One candidate at a time, PBEsol calculations in VASP give the density of 11 crystals that contain indium, until one reaches 5.521 g/cm³ within 0.100 g/cm³. The table below gives the known mean atomic mass of every candidate.

| candidate | mean atomic mass (u) |
|---|---|
| GaIn2SbAs2 (I-4m2) | 95 |
| LiInFe4O8 (F-43m) | 34 |
| In5SbAs4 (I-4m2) | 100 |
| AlGaIn2AsP3 (Amm2) | 62 |
| In2AgAuPd2 (P3m1) | 125 |
| Al3Ga2In2As7 (I-4m2) | 70 |
| In2SbAs (P1) | 107 |
| In4AsP2N (R3m) | 76 |
| RbMgInP2 (P-4m2) | 57 |
| In4Ag (I4_1/a) | 113 |
| InSbOF5 (C2/m) | 43 |

For crystals that contain indium, previous calculations show a trend: the mean atomic mass and the density mostly rise together. A higher mean atomic mass therefore suggests a higher density.

The first candidate is AlGaIn2AsP3, with a density of 4.396 g/cm³. The result is below the target. We turn to In4AsP2N, whose mean atomic mass is higher at 76 u, and obtain 5.405 g/cm³. The last value is too low. A higher mean atomic mass points to GaIn2SbAs2, at 95 u, which gives 5.585 g/cm³. GaIn2SbAs2 meets the target with 5.585 g/cm³, after three runs.